Looking for the right change in volume per atom among bismuth-doped crystals

There are 11 bismuth-doped crystals to choose from, and the target is a change in volume per atom of 6.180 %, within 0.200 %. Each candidate gets its own PET-OMat-S calculation in UPET.

Each candidate's distance to the site's neighbours has been calculated before, and the values are listed below.

| candidate | crystal structure | defect | mean distance to neighbours (Å) |
|---|---|---|---|
| Si3N4 | I-43d | Bi-doped, cell of 28 atoms | 2.18 |
| Ge2SnTe2Se | Cm | Bi-doped, cell of 24 atoms | 3.09 |
| Si7Sn | R3m | Bi-doped, cell of 32 atoms | 2.66 |
| Ge3Sn | R3m | Bi-doped, cell of 28 atoms | 2.86 |
| MoN | P6_3/mmc | Bi-doped, cell of 32 atoms | 2.41 |
| SiGeS4 | I-4 | Bi-doped, cell of 30 atoms | 2.64 |
| Si5GeSn2 | R3m | Bi-doped, cell of 32 atoms | 2.73 |
| Sr3HfTi2O9 | P4/mmm | Bi-doped, cell of 30 atoms | 2.79 |
| ZrMn2SnO6 | R3 | Bi-doped, cell of 40 atoms | 2.33 |
| KLiSnN2 | P-4m2 | Bi-doped, cell of 30 atoms | 2.29 |
| PtN2 | Pa-3 | Bi-doped, cell of 24 atoms | 2.29 |

Earlier results for bismuth-doped crystals show that those with a larger distance to the site's neighbours mostly have a smaller change in volume per atom, which helps guide the choice. The first candidate is Bi-doped PtN2, and its change in volume per atom comes out as 5.481 %. Below the target, then. Next in line is Bi-doped Si3N4, chosen for its smaller distance to the site's neighbours of 2.18 Å, and it gives 6.182 %. This is the crystal the search was looking for, found after two runs.